What we set out to find was the strain along [11-20] under uniaxial stress that brought the uniaxial stress of MnCO3 (R-3c) to 0.64 GPa within 0.10 GPa, using PBEsol calculations in Quantum ESPRESSO. Only the settings -1, -0.5, +0.5 and +1 % are admissible for the calculations.

The first run, at −1 %, gave −1.45 GPa. Since more stretching needs more tensile stress, and our value was too low, we went to −0.5 % next. It came out at −0.76 GPa.

A straight line through the last two runs reached the target at about +0.51 %. The nearest setting available was +0.5 %, and it gave 0.66 GPa. That landed within the tolerance, which ended the search.